The search seeks, among 9 crystals of space group Pnma, one with an effective hole mass of 1.65 mₑ to within 0.10 mₑ, calculating each candidate in turn with PBEsol in GPAW.

From earlier calculations, the candidates have the following band gaps.

```
candidate,band gap (eV)
BaSO3,4.471
SrF2,7.150
LuScS3,1.471
Ba5P4,0.827
BaCl2,4.860
CsCaI3,3.438
PbCl2,3.708
Na2ZnBr4,3.756
CsBaI3,3.611
```

Candidates are selected according to a trend among crystals of space group Pnma: earlier results show that a larger band gap mostly goes with a larger effective hole mass.

BaSO3 is taken first and gives 3.28 mₑ. The value is too high. LuScS3 is calculated next, because its band gap of 1.471 eV is smaller. The result is 0.50 mₑ. From the last two results, a linear estimate gives a band gap of about 2.712 eV. The closest candidate left is CsCaI3 (3.438 eV), which gives 0.84 mₑ. Since the value is too low, Na2ZnBr4 follows, with its larger band gap of 3.756 eV. The result is 1.07 mₑ. No untried candidate has a band gap between 3.756 eV and 4.471 eV, the interval in which the sought crystal is expected to lie according to the results so far and the rule guiding the search. The search therefore closed with Na2ZnBr4 as the closest case, at 1.07 mₑ.